## Finding the share of Hf replaced by Zr that gives Y2Hf2O7 (Fd-3m) a chosen lattice parameter a

Our goal: tune the share of Hf replaced by Zr until the lattice parameter a of Y2Hf2O7 (Fd-3m) comes to 10.538 Å, to within 0.002 Å. Each run is a PBE calculation done in VASP. The list of possible settings is short: 0, 25, 50, 75 and 100 %. Nothing outside that list can be run.

Starting at 100 %, we get 10.549 Å. Since the first run sat at one end of the range and its value was already too high, there is only one direction left to go. So we move to 50 %, which gives 10.526 Å. From the last two runs, a linear estimate says about 76 %. We go to 75 %, as close as we can get, and the result is 10.538 Å. That is within the tolerance of the target, so the search ends here.